We search for the pressure that brings the band gap of Sc2ZnSiO6 (I4/m) to 1.80 eV within 0.01 eV, using LDA in VASP 6.6.1. We can run calculations only at 0, 2, 4 and 8 GPa.

At 0 GPa, the first run yields 1.96 eV.

The search opens at the extreme end of the range, and the result there is too high. That leaves settings on one side only. We run 2 GPa next and obtain 1.92 eV.

A straight line through the last two runs reaches the target at about 8.0 GPa. The nearest available setting is 8 GPa, which gives 1.80 eV.

The result lies within the tolerance, which ends the search after three runs.

The following table collects all runs from this study in the order they were carried out.

| pressure (GPa) | band gap (eV) |
|---|---|
| 0 | 1.96 |
| 2 | 1.92 |
| 8 | 1.80 |